In this exercise, the Fermi velocity of 12 crystals of space group P-6m2 is calculated one at a time with r2SCAN in VASP 6.6.1 until one comes within 0.300 ×10⁵ m/s of 4.986 ×10⁵ m/s. The crystal structures were relaxed beforehand with PBE, a different method from the one used for these values.

Below, the known mean atomic mass of each candidate is listed:

| candidate | mean atomic mass (u) |
|---|---|
| TiNbN2 | 42.20 |
| ZrNbN2 | 53.04 |
| AgAu2Sn | 155.13 |
| NdGaGe | 95.53 |
| CoCuPt2 | 128.16 |
| CaAlSi | 31.72 |
| HfTaN2 | 96.86 |
| InAgAu2 | 154.16 |
| BaPtSb | 151.39 |
| LuGaGe | 105.77 |
| HfNbN2 | 74.85 |
| W2CO | 98.92 |

Earlier results for crystals of space group P-6m2 show that those with a higher mean atomic mass mostly have a higher Fermi velocity, and this guides the choice.

1. The search begins with AgAu2Sn, whose Fermi velocity is 11.821 ×10⁵ m/s.
2. With the value above the target, ZrNbN2 is chosen for its lower mean atomic mass of 53.04 u. It yields 4.225 ×10⁵ m/s.
3. Drawing a straight line through the last two results gives a mean atomic mass of about 63.27 u. The closest remaining candidate is HfNbN2, at 74.85 u, which gives 4.592 ×10⁵ m/s.
4. The last two results, joined by a straight line, point to a mean atomic mass of about 98.26 u. Of those left, W2CO with 98.92 u is nearest. It yields 5.648 ×10⁵ m/s.
5. Taking a straight line through the last two points, the target falls at a mean atomic mass of about 83.83 u. Nearest among the rest is NdGaGe at 95.53 u, giving 2.346 ×10⁵ m/s.
6. The result is too low, so the search moves to a higher mean atomic mass. For HfTaN2, with 96.86 u, the value is 4.879 ×10⁵ m/s.

That is within the tolerance, so this crystal is the answer, found after six runs.